To determine the share of Se replaced by S that gives ScGeSnSbSe5 (P3m1) a lattice parameter c of 16.0182 Å (within 0.0300 Å), I performed calculations with rVV10 in the unnamed plane-wave code. The available data are limited to the settings 0, 40, 60, 80 and 100 %.

The first run, at 80 %, gives 15.8724 Å. The value is below the target, and a single run does not show which way to go. A second calculation at 60 % gives 16.0106 Å. This meets the target of 16.0182 Å within the tolerance, which concludes the search.